Our question: which of 9 films that contain oxygen has an electron affinity of 4.1 eV, within 0.1 eV? We calculate the electron affinity for one candidate at a time, with LDA in SIESTA. A note on structures. These were relaxed with HSE06 before the calculations here. From earlier calculations, we have the following values of band gap.

\begin{tabular}{lrrr}
\hline
candidate & crystal structure & film & band gap (eV) \\
\hline
CuScO2(11-20) & R-3m & 9.6 Å & 2.407 \\
K2Ge2Pb2O7(10-10) & P-3 & 10.0 Å & 2.306 \\
HfO2(101) & P4\_2/nmc & 11.7 Å & 4.010 \\
Ga2O3(010) & Pbcn & 10.0 Å & 0.975 \\
ZrGeO4(101) & I4\_1/a & 4.4 Å & 3.095 \\
ZnGeO3(001) & Pnma & 10.0 Å & 1.431 \\
Li3AlGa2O6(010) & Cm & 13.8 Å & 1.575 \\
BaMoO4(001) & I4\_1/a & 6.3 Å & 4.026 \\
TaGaO4(001) & P2/c & 9.9 Å & 2.755 \\
\hline
\end{tabular}

Here a rule from films that contain oxygen helps. As the band gap goes up, the electron affinity mostly goes down in these crystals. We choose accordingly. We begin with TaGaO4(001). Its calculated electron affinity is 4.3 eV. Since the value exceeds the target, the next candidate should have a larger band gap. This is ZrGeO4(101), at 3.095 eV, which yields 4.0 eV. That is our crystal. In total we made two runs.